Which of the crystals of space group Cm has the wanted formation energy

I search 13 crystals of space group Cm for a formation energy of -2.5289 eV/atom, allowing 0.1000 eV/atom. One candidate at a time, I compute the formation energy with SevenNet-l3i5 in SevenNet 0.13.0. I start from the volumes per atom found in earlier calculations, listed here for each candidate.

| candidate | volume per atom (Å³) |
|---|---|
| MgZnSi2O6 | 9.8 |
| Ga2InAsP2 | 23.6 |
| GaInO3 | 12.5 |
| Al3InSb2AsP | 27.5 |
| CsRbGa6 | 26.5 |
| Sc3Zn2GaO8 | 12.1 |
| Ga5As2PN2 | 17.5 |
| ZrSi3O8 | 10.7 |
| Al4In4Sb3AsP4 | 27.3 |
| HfGeN2O | 16.0 |
| GaPN2O | 12.1 |
| Cd6Te3Se2S | 32.4 |
| YGa2InO6 | 12.8 |

Among crystals of space group Cm, a larger volume per atom has mostly gone with a higher formation energy in earlier results, and this guides my choice.

1. For Ga2InAsP2, my first candidate, I obtain -0.3415 eV/atom.
2. Too high. I move to a smaller volume per atom and choose ZrSi3O8 (10.7 Å³), which gives -2.5469 eV/atom.

The result is within the tolerance, so this is the crystal I wanted.